Which crystal fits? A target density among crystals that contain titanium

We search 14 crystals that contain titanium for a density of 5.3 g/cm³, within 0.1 g/cm³. Each candidate needs its own calculation. These use MACE-MPA-0 in MACE. For all candidates, the mean atomic mass is known in advance. It is listed below.

| candidate | structure | mean atomic mass (u) |
|---|---|---|
| Ba2TiPbO6 | Fm-3m | 62.6 |
| TiTaAl9W | Fmm2 | 54.6 |
| Zr3TiSe8 | P-43m | 79.4 |
| Ti2Mo2CN | Cmmm | 52.3 |
| Ti2NbSi4Ge2 | C222 | 49.6 |
| LaTiAl2O6 | R32 | 33.7 |
| TiFe2 | P6_3/mmc | 53.2 |
| TiGeO4 | I4_1md | 30.7 |
| BaSr2Ti3O9 | P4/mmm | 40.0 |
| TiSnO4 | Cmmm | 38.4 |
| Ti2TaSiC2 | P6_3mc | 54.8 |
| TiNi5Si2B | Amm2 | 45.4 |
| ZrTiSnPb3O9 | Cm | 68.2 |
| SrHfTiPbO6 | Pmmm | 61.7 |

Among crystals that contain titanium, a higher mean atomic mass mostly goes with a higher density. This is known from earlier results. It guides the choice of candidates. We begin with TiTaAl9W, which gives 6.0 g/cm³. This is too high. So we pick a crystal with a lower mean atomic mass: TiNi5Si2B, with 45.4 u. It gives 6.9 g/cm³. Here the rule of thumb does not hold. The result for TiNi5Si2B went the wrong way. The mean atomic mass is not the only thing that counts. We try further candidates. We are above the target. Next is TiGeO4, with a lower mean atomic mass of 30.7 u. Its result is 5.0 g/cm³. Draw a straight line through the last two points. It meets the target at a mean atomic mass of about 33.0 u. We take LaTiAl2O6, with 33.7 u, which gives 5.4 g/cm³. This crystal meets the tolerance. The search ends after four runs.